## Tuning the volume per atom of SiO2 (C2) by strain along [100] under uniaxial stress

Runs with PBEsol in VASP 6.6.1 search for the strain along [100] under uniaxial stress that brings the volume per atom of SiO2 (C2) to 17.467 Å³, within 0.020 Å³. At -1, 0, +1 and +2 % a run is possible, and at no other setting.

Starting at 0 % yields 17.259 Å³.

So far the result is too low, and stretching a crystal usually gives it more volume. That points to +2 %, which gives 17.458 Å³.

This lies within the tolerance. Done in two runs.